Which biaxial strain in the (100) plane gives Ba2HfTiO6 (Amm2) a density of 6.962 g/cm³, to a tolerance of 0.020 g/cm³? Runs with PET-OMat-S in UPET settle the question. The available runs are limited to the settings -2.4, -1.2, 0, +1.2 and +2.4 %.

The first calculation, at +2.4 %, yields 6.727 g/cm³. The last value was too low, and stretching a crystal usually lowers its density. Accordingly, 0 % is tried next and yields 6.948 g/cm³. That result lies within the tolerance, and the search is complete.